# Share of O replaced by S that gives CaZrO3 (Pnma) the wanted mean nearest-neighbour distance

Calculations with PBE in VASP 6.6.1 are used to find a suitable share of O replaced by S for CaZrO3 (Pnma). The target is a mean nearest-neighbour distance of 2.3819 Å. The tolerance is 0.0600 Å. Only the settings 0, 16.7, 58.3, 91.7 and 100 % are available for runs.

The starting setting is 91.7 %. The calculated value there is 2.5152 Å.
This value is too high. A single run does not show which direction lowers it. A second run is therefore made at 16.7 %. It gives 2.1914 Å.
Fitting a straight line to the last two runs gives an estimate of 60.8 %. The run is made at 58.3 %, the nearest available setting. The result is 2.2273 Å.
The results for the neighbouring settings 58.3 % and 91.7 % enclose the target of 2.3819 Å. Both lie outside the tolerance. The workflow reports 91.7 % as the closest, with 2.5152 Å. A straight line through the two results crosses the target at about 76.2 %.